Among 11 films that contain magnesium, the aim is an ionisation energy of 6.181 eV within 0.080 eV. Candidates are calculated one after another with HSE06@PBE in GPAW 26.7.0. Before these calculations, all structures had been relaxed with r2SCAN. Earlier calculations give the following values of band gap for the candidates.

| candidate | crystal structure | film | band gap (eV) |
|---|---|---|---|
| MgSnAs2(110) | I-42d | 8.6 Å | 1.49 |
| MgZnO2(11-20) | P3m1 | 4.9 Å | 3.94 |
| MgInBr3(001) | Pnma | 15.1 Å | 2.62 |
| MgPbS2(010) | Pmmn | 17.1 Å | 2.08 |
| NaMgF3(001) | Pnma | 8.0 Å | 8.04 |
| MgBe2As2(11-20) | P-3m1 | 7.5 Å | 1.73 |
| MgHgTeSe(11-20) | R3m | 6.7 Å | 2.15 |
| SrMgSe2(110) | P4/mmm | 11.8 Å | 2.01 |
| Mg2Si(111) | antifluorite | 7.3 Å | 1.20 |
| MgHg2S3(11-20) | P3m1 | 6.2 Å | 2.34 |
| MgPbTeSe(11-20) | R3m | 8.5 Å | 2.13 |

Since earlier results for films that contain magnesium show a higher ionisation energy mostly where the band gap is larger, the candidates are chosen with this in mind. A first calculation, for Mg2Si(111), yields an ionisation energy of 3.675 eV. With the value below the target, MgZnO2(11-20) is tried next for its larger band gap of 3.94 eV. The result is 7.079 eV. Next is MgInBr3(001), with a band gap of 2.62 eV, closest among the remaining candidates to the estimate of 3.22 eV from a straight line through the last two results. It gives 6.151 eV. After three runs, MgInBr3(001) gives 6.151 eV, which meets the target.